Target: maximum zone-centre phonon frequency without LO shift of AlP (zinc blende) equal to 443 cm⁻¹, within 1 cm⁻¹. The strain along [110] under uniaxial stress needed is found from PET-OMat-S calculations in UPET 0.3.1. No settings other than -4.5, -3, -1.5 and 0 % can be run.

Starting at 0 %, a value of 428 cm⁻¹ is found.

With the first value too low and the first setting already at the edge of the range, all remaining candidates lie on one side. The run at -3 % followed, giving 437 cm⁻¹.

The linear estimate is about -5.0 %. Nearest setting: -4.5 %. Result: 443 cm⁻¹.

This falls within the tolerance, so no further settings were tried.